Which biaxial strain in the (111) plane brings the mean nearest-neighbour distance of Ge (diamond) to 2.4248 Å, within 0.0007 Å? Calculations with LDA in CP2K can answer this. Calculations can only be run at the following settings: -0.75, 0, +0.75 and +1.5 %.

At +0.75 %, the calculation gives 2.4228 Å.

At this point the result is too low. It is known that stretching a crystal usually moves its atoms apart, so the search moves to +1.5 %. This gives 2.4245 Å.

This meets the target within the tolerance. The search is complete after two runs.